The task was to determine at which biaxial strain in the (001) plane Fe3Pt (Cu3Au type) has a volume per atom of 12.63 Å³ to within 0.01 Å³. I answered it with PBEsol runs in GPAW. The available settings are limited to -2.4, -1.2, 0, +1.2 and +2.4 %, and I have no runs at any other value.

Starting point: 0 %, result 12.53 Å³.

So far the result is too low. It is known that stretching a crystal usually gives it more volume. On that basis I continued with +2.4 %, which gave 12.63 Å³. The result lies within the tolerance of the target, so no further runs are needed.